Among 11 crystals that contain strontium, I looked for one with a formation energy of -2.64 eV/atom to within 0.10 eV/atom, running PBE in SIESTA on one candidate after the other. For each candidate, the volume per atom from earlier calculations is as follows.

| candidate | volume per atom (Å³) |
|---|---|
| SrSn2PbO6 (P4/mmm) | 14.3 |
| SrZr3Pb2O9 (P4/mmm) | 14.7 |
| SrMg2 (P6_3/mmc) | 31.3 |
| SrAl2Si2 (P-3m1) | 22.8 |
| Sr2HfRuO6 (I4/m) | 13.2 |
| Sr2RuSnO6 (I4/m) | 13.3 |
| Sr2ZrRuO6 (P4/mcc) | 13.4 |
| SrSnO3 (P4/mbm) | 14.1 |
| Sr2HfTiO6 (P4/mbm) | 13.1 |
| BaSrTi2O6 (Pm) | 12.8 |
| Sr2HfTiO6 (P4/mcc) | 13.2 |

In earlier results for crystals that contain strontium, the volume per atom and the formation energy mostly rise together. A larger volume per atom therefore points to a higher formation energy, and that guides the choice.

1. I started with SrSn2PbO6 and got a formation energy of -1.72 eV/atom.
2. Too high. The next candidate is BaSrTi2O6, whose volume per atom is smaller at 12.8 Å³, and it gives -3.35 eV/atom.
3. Drawing a straight line through the last two results gives a volume per atom of roughly 13.5 Å³. The closest remaining match is Sr2ZrRuO6 at 13.4 Å³, with a result of -2.62 eV/atom.

That result is within the tolerance of the target, so this is the crystal the search was after.